Which of 10 crystals of space group P-42m has a minimum direct gap of 0.405 eV, within 0.030 eV? The minimum direct gap is calculated with LDA in GPAW for one candidate at a time. Earlier calculations give the formation energy of each candidate, as listed below.

| candidate | formation energy (eV/atom) |
|---|---|
| Ga4SbAs2P | -0.253 |
| ScAlGa2N4 | -1.185 |
| Ag2HgI4 | -0.518 |
| Si14GeSn | 0.037 |
| Y2ScAlN4 | -1.635 |
| AlGaIn2As4 | -0.287 |
| AlGaIn2Sb4 | -0.110 |
| Al4SbAs2P | -0.388 |
| AlGa2InAs4 | -0.314 |
| AlGaIn2N4 | -0.639 |

Earlier results for crystals of space group P-42m show that those with a higher formation energy mostly have a smaller minimum direct gap. This relation guides the choice among the candidates. Al4SbAs2P is taken first, with a result of 0.555 eV. Since the value is too high, AlGaIn2As4 is chosen next for its higher formation energy of -0.287 eV/atom. It yields 0.289 eV. A straight line through the last two results suggests a formation energy near -0.331 eV/atom. AlGa2InAs4, at -0.314 eV/atom, is the nearest remaining candidate and yields 0.478 eV. Taken together, the results and the rule that guided the search place the wanted crystal at a formation energy between -0.314 eV/atom and -0.287 eV/atom. None of the candidates not yet computed falls in this interval, so the search ends without a match. The closest result is that of AlGa2InAs4, at 0.478 eV.